Which of 16 crystals that contain aluminium comes to an elastic constant C11 of 268 GPa, within 10 GPa, is found by calculating the candidates one after another with MACE-MPA-0 in MACE 0.3.16. The starting point is the formation energy of each candidate, which earlier calculations have already supplied:

<table>
<tr><th>candidate</th><th>formation energy (eV/atom)</th></tr>
<tr><td>TiTa8AlC6 (P-6m2)</td><td>-0.5780</td></tr>
<tr><td>CaMgAl4O8 (F-43m)</td><td>-3.0797</td></tr>
<tr><td>MnZnAl9Mo (P-6m2)</td><td>-0.0188</td></tr>
<tr><td>AlGaAu (P4mm)</td><td>-0.1560</td></tr>
<tr><td>Li4AlAgAu2 (R-3m)</td><td>-0.3945</td></tr>
<tr><td>AlAuTe2 (P-3m1)</td><td>-0.1291</td></tr>
<tr><td>Al2GaCu2 (P3m1)</td><td>-0.1375</td></tr>
<tr><td>Al2S3 (R-3c)</td><td>-1.0058</td></tr>
<tr><td>TiAlMo (half-Heusler)</td><td>0.5633</td></tr>
<tr><td>Lu2ScAlO6 (R3)</td><td>-3.5366</td></tr>
<tr><td>Al2Fe (I4/mmm)</td><td>-0.3460</td></tr>
<tr><td>Al2CuAgTe4 (I-42m)</td><td>-0.3541</td></tr>
<tr><td>Al4CuRu (I422)</td><td>-0.3903</td></tr>
<tr><td>Al2NiAgRu (I4mm)</td><td>-0.2198</td></tr>
<tr><td>ScTi4AlN2 (P-6m2)</td><td>-1.0469</td></tr>
<tr><td>Al5InPN5 (P3m1)</td><td>-0.9598</td></tr>
</table>

For crystals that contain aluminium, earlier results suggest a useful rule: where the formation energy is higher, the elastic constant C11 is mostly lower. This helps decide which candidate to try.

The calculation for Al4CuRu, the first candidate, gives 158 GPa. The result is below the target. Turning to a crystal with a lower formation energy, we pick ScTi4AlN2 (-1.0469 eV/atom) and get 267 GPa. This is close enough to the target of 268 GPa, so this crystal is the one the search was looking for, found after two runs.